Finding the share of S replaced by Te that gives InS (Pnnm) its target volume per atom

This memo tracks a search: for InS (Pnnm), what share of S replaced by Te brings the volume per atom to 25.2 Å³ within 0.3 Å³? Each run uses PBEsol in VASP 6.6.1. The settings available for runs are 0, 25, 50, 75 and 100 %, and only those.

Our first run is at 50 %. It comes out at 27.4 Å³. Since the result is too high and a single run gives no direction, we add a run at 0 %, which gives 23.1 Å³. A linear estimate from the last two points puts the target near 24 %, so we run the closest setting, 25 %, and get 25.2 Å³. That result is within the tolerance, which wraps up the search after three runs.

Here is the full list of runs described above, in order:

| share replaced (%) | volume per atom (Å³) |
|---|---|
| 50 | 27.4 |
| 0 | 23.1 |
| 25 | 25.2 |